Adjusting the strain along [100] under uniaxial stress to obtain a given volume per atom in AlGa3In2As6 (Cm)

To find the strain along [100] under uniaxial stress for which the volume per atom of AlGa3In2As6 (Cm) is 25.49 Å³ (within 0.03 Å³), I ran a series of PET-OMat-S calculations in UPET 0.3.1. Only -2, -1, 0, +1 and +2 % can be used as settings.

A first run at 0 % results in 25.64 Å³. I found the value to be too high. As stretching a crystal usually gives it more volume, the next setting to try was -2 %, and it gave 25.36 Å³. A linear estimate from the last two points gives about -1.1 %, so I chose the nearest available setting, -1 %. This yields 25.50 Å³. This falls within the tolerance, which ends the search after three runs.